Search for the pressure that brings the Fermi velocity of Os (hcp) to 8.331 ×10⁵ m/s, within 0.009 ×10⁵ m/s. The values are calculated with LAK in VASP 6.6.1. Only the following settings are available: 0, 2.5, 5 and 7.5 GPa.

A first calculation at 0 GPa yields 8.145 ×10⁵ m/s. The first run used a setting at one end of the range. Its result was too low. Only settings on one side remain. The next run uses 5 GPa and gives 8.271 ×10⁵ m/s. By a linear estimate the target lies near 7.4 GPa. The nearest setting available is 7.5 GPa. Result: 8.332 ×10⁵ m/s. The result is close enough to the target 8.331 ×10⁵ m/s. No further run is needed.